A target maximum zone-centre phonon frequency without LO shift among crystals with the antifluorite structure

Among 11 crystals with the antifluorite structure, we look for a maximum zone-centre phonon frequency without LO shift of 320.7 cm⁻¹, within 7.0 cm⁻¹. Calculations with PBE in CP2K 2026.2 handle one candidate at a time.

Earlier calculations already give the volume per atom of each candidate. The table below lists them.

```
candidate  volume per atom (Å³)
Ni2Si                    12.563
Pd2Si                    15.806
Zn2Pt                    17.859
Al2Pd                    17.598
Al2Pt                    17.501
Ti2Ni                    16.703
Al2Cu                    16.191
In2Pt                    22.777
Pt2Si                    15.758
Ga2Pt                    18.184
Al2Pb                    27.818
```

For crystals with the antifluorite structure, the volume per atom and the maximum zone-centre phonon frequency without LO shift tend to move in opposite directions. Earlier results show that a larger volume per atom mostly means a lower maximum zone-centre phonon frequency without LO shift. The search follows that hint.

We start with Al2Pt. The calculation gives 292.8 cm⁻¹.

The result falls short. We turn to a crystal with a smaller volume per atom: Pd2Si, at 15.806 Å³. Its result is 307.3 cm⁻¹.

By a linear estimate, the target sits at a volume per atom of about 14.240 Å³. The best match left is Pt2Si, whose volume per atom is 15.758 Å³. The calculation gives 325.1 cm⁻¹.

This crystal is the one the search was looking for.